Finding the biaxial strain in the (001) plane that gives CuBiS2 (Pnma) a chosen mean nearest-neighbour distance

For CuBiS2 (Pnma), I searched for the biaxial strain in the (001) plane that gives a mean nearest-neighbour distance of 2.394 Å within 0.001 Å, using calculations with PBE in Quantum ESPRESSO. The settings available to me were 0, +1.2, +2.4 and +3.6 %, and no others.

I began with a run at 0 %, which gave 2.386 Å. The value so far was too low. Since stretching a crystal usually moves its atoms apart, I moved to +1.2 %, which gave 2.394 Å. Since this lies within the tolerance, I took it as the final result and stopped.